# Searching among crystals of space group P6_3/mmc for a chosen mean nearest-neighbour distance

Which of 9 crystals of space group P6_3/mmc comes to a mean nearest-neighbour distance of 2.4481 Å, within 0.0400 Å, is found by calculating the candidates one after another with rVV10 in Quantum ESPRESSO. Each candidate comes with a known mean atomic mass, as listed here.

| candidate | mean atomic mass (u) |
|---|---|
| HfS2 | 80.9 |
| HfC | 95.3 |
| TaS2 | 81.7 |
| GaCuO2 | 41.3 |
| B3AsN2 | 22.6 |
| BN | 12.4 |
| BAs | 42.9 |
| BP | 20.9 |
| HfTe2 | 144.6 |

The choice of candidates is guided by what earlier results show for crystals of space group P6_3/mmc: a higher mean atomic mass usually comes with a larger mean nearest-neighbour distance. The first candidate is GaCuO2, whose mean nearest-neighbour distance comes out at 1.9178 Å. Too low, so we move to a higher mean atomic mass. The choice is HfC, whose mean atomic mass is 95.3 u, and its result is 2.2320 Å. Joining the last two results with a straight line points to a mean atomic mass near 132.4 u. The closest remaining candidate is HfTe2, at 144.6 u, which yields 2.9408 Å. After three runs, the search comes up empty. The results point to a mean atomic mass somewhere between 95.3 u and 144.6 u for the wanted crystal, but no remaining candidate has one there. The nearest was HfC, at 2.2320 Å.